Finding the pressure at which SnTe (Pnma) reaches a target density

The aim was to find the pressure that brings the density of SnTe (Pnma) to 6.6 g/cm³, within a tolerance of 0.1 g/cm³, on the basis of r2SCAN+rVV10 calculations carried out in the unnamed plane-wave code. Runs can be carried out only at 0, 1, 2, 3 and 4 GPa, with no intermediate settings.

A first calculation at 0 GPa gives a value of 6.3 g/cm³. It is known that pressure raises the density. As the value reached so far is too low, the search moves to the side this points to, where 1 GPa gives 6.6 g/cm³. This value is within the tolerance, so the search ends after two runs.